Calculations with MACE-MPA-0 in MACE are carried out at several settings of biaxial strain in the (100) plane in order to determine where the volume per atom of NbTe4 (P4/mcc) reaches 29.5 Å³, within 0.1 Å³. Calculations are available only at the following settings: -1.5, -0.75, 0, +0.75 and +1.5 %.

A first calculation is carried out at -1.5 %. It gives 28.8 Å³.

The present value is too low. As stretching a crystal usually gives it more volume, the appropriate next setting is 0 %. The calculation at this setting gives 29.5 Å³. This is sufficiently close to 29.5 Å³, and the search concludes at this point.